Among 14 crystals that contain silicon, we seek a crystal whose estimated Vickers hardness equals 4.71 GPa to within 0.80 GPa. Candidates are calculated one after the other with PET-OMat-S, using UPET.

Earlier calculations provide the bulk modulus for all candidates. These values are collected below.

```
candidate         bulk modulus (GPa)
Si9Ge (I-4)                     84.5
SiGe8SnC2 (Cm)                  71.0
Si8Ge3Sn (Cm)                   73.6
Si3SnC4 (P-43m)                179.5
SiC3 (P-4m2)                   262.9
Si3C (P-4m2)                   123.8
Si4GeC5 (I-4)                  197.3
Si5Sn3 (Amm2)                   59.0
Si7Sn (P-43m)                   78.3
SiGe4Sn (P3m1)                  53.6
Si2GeC3 (P6_3mc)               194.5
Si5Ge6Sn (Pm)                   65.3
Si5Ge3 (Amm2)                   73.8
Si3GeC2 (C222_1)               145.3
```

Among crystals that contain silicon, a higher bulk modulus has mostly gone with a higher estimated Vickers hardness in earlier results, and the choice is made accordingly.

1. The first calculation, for Si7Sn, yields an estimated Vickers hardness of 7.67 GPa.
2. The value lies above the target. Choosing a lower bulk modulus, the next candidate is Si5Sn3 at 59.0 GPa, giving 5.17 GPa.

With this result the search among the crystals is complete, after two runs.